### Which pressure gives ZnIn2SnO6 (P-6m2) the wanted density

Runs with PBE in VASP determine at which pressure the density of ZnIn2SnO6 (P-6m2) equals 6.59 g/cm³, within 0.03 g/cm³. Our setup supports runs at 0, 5, 10 and 15 GPa only.

The first run, at 0 GPa, gives 6.38 g/cm³. The value so far is too low. Since pressure raises the density, the search moves to 10 GPa, which gives 6.80 g/cm³. A straight line through the two latest results meets the target near 5.0 GPa, so the next run uses 5 GPa and returns 6.60 g/cm³. The target of 6.59 g/cm³ is met within the tolerance, so no further run is needed.